For TaNiSi (half-Heusler), the thickness of a film with (110) faces giving a density of states near the Fermi level of 0.408 states/eV per atom within 0.010 states/eV per atom is sought through PBEsol calculations in Quantum ESPRESSO 7.5. Runs are available at 4, 6, 7.9 and 9.9 Å and at no intermediate values.

We start at 6 Å and obtain 0.639 states/eV per atom.

This is too high, and one run does not indicate the direction, so a second run at 7.9 Å follows. It gives 0.410 states/eV per atom. Since this matches the target of 0.408 states/eV per atom within the tolerance, no further runs are needed.